Search among crystals that contain magnesium for a target density

A density of 4.7 g/cm³, within 0.1 g/cm³, is looked for among 10 crystals that contain magnesium. Candidates are calculated singly with r2SCAN in the unnamed plane-wave code.

The candidates are listed with their known mean atomic mass.

```
candidate   structure  mean atomic mass (u)
Sr2MgPd2         C2/c                 82.48
Mg2HfNbO6      P4/mmm                 41.60
Mg4Te3Se        P-4m2                 69.87
MgV2O6           Amm2                 24.69
MgPb2Te2Se     I4/mmm                128.81
MgZn5S6            Cm                 45.30
MgGa2O4           R3m                 32.54
Mg2ZnCdTe4       P3m1                 92.10
Mg3ZnO4          Cmmm                 25.29
Li4MgBi3       I4/mmm                 84.88
```

The candidates were chosen with the help of a trend seen in earlier results for crystals that contain magnesium: where the mean atomic mass is higher, the density is mostly higher as well. The search is started with Mg4Te3Se. Its density is found to be 3.7 g/cm³. With the result below the target, Mg2ZnCdTe4 is calculated next, as its mean atomic mass of 92.10 u is higher. This yields 4.7 g/cm³. Since the result lies within the tolerance of the target, the search among the crystals is ended here, after two runs.